I looked for the strain along [001] under uniaxial stress that brings the band gap of NaMgAs (P4/nmm) to 0.959 eV, within 0.006 eV, using WC in Elk 10.4.9. Before these calculations, the structures had been relaxed with PBE, which is another method. The calculations can only be done at -1.5, -0.75, 0, +0.75 and +1.5 %. Any answer has to come from that set.

First run: +1.5 %, giving 0.843 eV.

Since the first run used an extreme setting and its value was too low, the search can only move one way from there. The next run, with 0 %, gave 0.906 eV.

A straight line through the last two runs hits the target at about -1.26 %. The nearest setting available is -1.5 %, which gives 0.963 eV.

That sits within the tolerance of the target, so no further runs are needed. Total: three runs.